Crystals of space group Amm2 that contain oxygen selected by band gap

Which of 12 crystals of space group Amm2 that contain oxygen has a band gap of 2.3 eV, to within 0.1 eV? The band gap is obtained candidate by candidate from LDA calculations in CP2K 2026.2. The crystal structures were relaxed beforehand with PBEsol. The following table gives the known mean atomic mass of every candidate.

| candidate | mean atomic mass (u) |
|---|---|
| ZrTiPb2O6 | 65 |
| KTi2AlO6 | 26 |
| MgZn3O4 | 36 |
| MgCd3O4 | 53 |
| KYTi2O6 | 32 |
| PbZrO3 | 69 |
| MgHg3O4 | 86 |
| Cd2SeSO8 | 39 |
| MgZn2CdO4 | 41 |
| KScTi2O6 | 28 |
| MgTiGeO5 | 28 |
| Mn2SeSO8 | 29 |

In earlier work on crystals of space group Amm2 that contain oxygen, crystals with a higher mean atomic mass were mostly found to have a smaller band gap. The search uses this tendency to select candidates. The first candidate is MgZn2CdO4, with a band gap of 0.6 eV. As the result falls short of the target, the next candidate has a lower mean atomic mass. This is KScTi2O6, at 28 u, which gives 2.3 eV. The result matches the target of 2.3 eV within the tolerance, so this is the crystal that was looked for.